I ask at which share of Ta replaced by Nb the formation energy of Ta2O5 (Cm) reaches -2.7749 eV/atom, within 0.0200 eV/atom, and answer this with MACE-MPA-0 calculations in MACE 0.3.16. Only the settings 0, 33.3, 66.7, 83.3 and 100 % could be computed, so the answer has to be chosen from among them.

I start at 83.3 % and obtain -2.7132 eV/atom. The value so far exceeds the target. To find the right direction, I make a second run at 66.7 % and find -2.7668 eV/atom. This is close enough to -2.7749 eV/atom to meet the tolerance, and I stopped there.